**What biaxial strain in the (001) plane gives NiGe (Pnma) the wanted maximum zone-centre phonon frequency without LO shift**

I want the biaxial strain in the (001) plane at which NiGe (Pnma) has a maximum zone-centre phonon frequency without LO shift of 283.57 cm⁻¹, to within 0.90 cm⁻¹. The runs are HSE06 calculations in the unnamed code. Runs are possible at -3, -2, -1 and 0 % only, so I have to work with those points.

Starting point: 0 %, giving 277.19 cm⁻¹.

The first run already sat at an end of the available settings and gave a value that is too low. Only one direction is left to try. I took -2 %, which gives 289.05 cm⁻¹.

From a straight line through the last two runs the target should lie at about -1.1 %. At -1 %, the closest I can use, I get 283.16 cm⁻¹.

That is inside the tolerance, and I need no further runs.